## The mean nearest-neighbour distance of HfNiMo (Imma) as a function of biaxial strain in the (001) plane

For HfNiMo (Imma), we need the biaxial strain in the (001) plane at which its mean nearest-neighbour distance comes to 2.597 Å within 0.002 Å. We find it with PBEsol runs in GPAW. We can run at -1.5, -1, -0.5 and 0 % only.

We start at 0 % and obtain 2.634 Å. It is known that stretching a crystal usually moves its atoms apart. As the current value is too high, the search moves to -1 % and obtains 2.609 Å. The linear estimate from the last two runs is about -1.48 %. At -1.5 %, the nearest setting available, the result is 2.597 Å. The target of 2.597 Å is thus met within the tolerance after three runs.